Among 14 crystals that contain gallium, find one with a formation energy of −3.31 eV/atom to within 0.08 eV/atom. Each candidate needs its own LDA calculation in VASP. The table shows the volume per atom for every candidate, taken from earlier calculations.

```
candidate           volume per atom (Å³)
Ga2In2SbAs3 (Pmm2)                 26.15
Ga2TeSe (P-3m1)                    26.16
Sc7GaN8 (Cmmm)                     10.73
Sc2AlGaO6 (R3)                     10.06
AlGa2InSe6 (R3)                    21.54
GaIn3N4 (P-43m)                    14.01
TiGaNi (P-62m)                     13.04
Ga2S3 (Cc)                         20.45
GaInCu2O4 (P-3m1)                  11.93
Ga2SeS (P3m1)                      21.96
Sc2GaN3 (C2/m)                     10.39
Ga2CdS4 (I-4)                      21.36
Al3GaSb4 (I-42m)                   28.56
GaGe2Sn (Pmm2)                     20.06
```

For crystals that contain gallium, earlier results link volume per atom and formation energy. Where the volume per atom is larger, the formation energy is mostly higher too. That steers the search.

We begin with TiGaNi. It gives −0.62 eV/atom.

A smaller volume per atom should bring the value down. So we try Sc2GaN3, at 10.39 Å³. The result is −1.63 eV/atom.

That is too high. So we pick a crystal with a smaller volume per atom: Sc2AlGaO6, whose volume per atom is 10.06 Å³. It gives −3.37 eV/atom.

This is the crystal we were looking for.